It was to be found at which pressure the volume per atom of AlNi (CsCl type) comes to 11.38 Å³, within 0.03 Å³. For this, calculations were run with MEAM in LAMMPS 22 Jul 2025. The answer has to be looked for among 0, 2, 4 and 8 GPa, since runs are possible at these settings only.

First, a run at 0 GPa was made, giving 11.91 Å³. Because the result so far was too high and pressure lowers the volume per atom, 4 GPa was chosen next. It gave 11.63 Å³.

From a straight line through the last two runs, the target is expected at about 7.6 GPa. The closest available setting is 8 GPa, and it gave 11.38 Å³. This agrees with the target of 11.38 Å³ within the tolerance. In total, three runs were made.

For reference, the runs are collected in the table below, in order of execution.

| pressure (GPa) | volume per atom (Å³) |
|---|---|
| 0 | 11.91 |
| 4 | 11.63 |
| 8 | 11.38 |